Exercise: search 11 crystals of 5 elements for a formation energy of -0.41 eV/atom. The tolerance is 0.10 eV/atom. We calculate one candidate at a time with vdW-DF-cx in SIESTA 5.4.2. Before starting, we collect the volume per atom of each candidate. These results come from earlier calculations and appear in the table below.

| candidate | volume per atom (Å³) |
|---|---|
| ZrZn4Si2GeN8 (P1) | 11.480 |
| Cs2Y2Hg2SeS5 (Amm2) | 28.200 |
| Li4SiPCN3 (Amm2) | 16.936 |
| BaSrHfTiO6 (F-43m) | 13.184 |
| KLaMgMoO6 (F-43m) | 12.271 |
| Sr2ZnCu2S2O2 (I4/mmm) | 15.579 |
| ScAlGaInO6 (R3) | 10.815 |
| Al2In4Sb2AsP3 (Cm) | 27.468 |
| Rb2KCr2AgO8 (P-3m1) | 16.655 |
| BaSr2CdFe2O6 (Cm) | 14.540 |
| Zr2Hf2TiWN6 (C2) | 11.111 |

Earlier results give us a guide for crystals of 5 elements. The volume per atom and the formation energy mostly rise together in them. So a larger volume per atom points to a higher formation energy.

The search begins with Rb2KCr2AgO8, which gives -1.99 eV/atom. The last result lies below the target. We pick Al2In4Sb2AsP3, since its volume per atom of 27.468 Å³ is larger. Its result is -0.21 eV/atom. Too high. Next comes Li4SiPCN3, with a smaller volume per atom of 16.936 Å³. It yields -0.37 eV/atom. The result agrees with the target -0.41 eV/atom within the tolerance. The search ends with this crystal after three runs.